Here the aim is to find, among 14 films that contain zinc, one with an ionisation energy of 6.03 eV, within 0.06 eV. The calculations use HSE06@PBE in GPAW 26.7.0 and cover one candidate at a time. All structures had first been relaxed with PBEsol.

Below, the band gap of each candidate is given. All values stem from earlier calculations.

| candidate | crystal structure | film | band gap (eV) |
|---|---|---|---|
| MgZnTe2(11-20) | R3m | 6.6 Å | 2.562 |
| MgZnSe2(11-20) | P3m1 | 10.2 Å | 3.270 |
| MgZn3O4(010) | Cm | 6.5 Å | 3.562 |
| Mg3Zn2O5(010) | Immm | 8.5 Å | 4.202 |
| CdZnS2(11-20) | R3m | 7.9 Å | 3.044 |
| Zn6Te5Se(100) | C2 | 12.7 Å | 2.449 |
| ZnWO4(001) | P2/c | 9.9 Å | 4.764 |
| Zn3Se2O(110) | – | 12 Å, O at the surface | 1.407 |
| ZnCd2SeS2(100) | Imm2 | 8.1 Å | 2.728 |
| MgZnCdO3(010) | Cm | 10.0 Å | 2.850 |
| Zn3CdO4(11-20) | P3m1 | 8.2 Å | 2.491 |
| ZnHgSeS(11-20) | R3m | 4.1 Å | 2.660 |
| MgZnO2(11-20) | R-3m | 7.5 Å | 2.623 |
| Zn2TeSe(11-20) | R3m | 4.1 Å | 3.289 |

For films that contain zinc, a larger band gap mostly goes with a higher ionisation energy. The search uses this as a guide.

1. ZnHgSeS(11-20) is the first candidate. Its ionisation energy is 6.35 eV.
2. The result is too high. The next candidate is Zn6Te5Se(100), with a smaller band gap of 2.449 eV. It gives 5.70 eV.
3. A straight line through the last two results puts the target at a band gap of about 2.556 eV. Of the candidates left, MgZnTe2(11-20) comes nearest, at 2.562 eV. It gives 5.90 eV.
4. The result is too low. The next candidate is MgZnO2(11-20), with a larger band gap of 2.623 eV. It gives 6.05 eV.

This crystal fits. Four runs were made in all.